This page records a search among 10 crystals of space group Cm for a volume per atom of 11.528 Å³ (tolerance 0.700 Å³). Calculations were done one by one with SevenNet-0 in SevenNet. Known mean atomic mass of the candidates:

```json
[
  {"candidate": "Si7SnC8", "mean atomic mass (u)": 26},
  {"candidate": "Mg2In2CdSiO8", "mean atomic mass (u)": 39},
  {"candidate": "In6SbAsP4", "mean atomic mass (u)": 84},
  {"candidate": "MgCd4HgSe4S2", "mean atomic mass (u)": 88},
  {"candidate": "Si4Sn", "mean atomic mass (u)": 46},
  {"candidate": "Nb4As3P", "mean atomic mass (u)": 78},
  {"candidate": "ZrTa5Si3C3", "mean atomic mass (u)": 93},
  {"candidate": "Zr2SiGeO8", "mean atomic mass (u)": 34},
  {"candidate": "Sc2AlGaInN5", "mean atomic mass (u)": 37},
  {"candidate": "Al2Ga3InAs5N", "mean atomic mass (u)": 64}
]
```

Among crystals of space group Cm, a higher mean atomic mass has mostly gone with a larger volume per atom in earlier results, so I let that guide which candidate to try.

The first candidate is Zr2SiGeO8, and its volume per atom comes out as 13.102 Å³.

Since the result is above the target, I picked Si7SnC8, with a lower mean atomic mass of 26 u. Its result is 11.226 Å³.

With 11.226 Å³, Si7SnC8 reaches the target of 11.528 Å³. I needed two runs.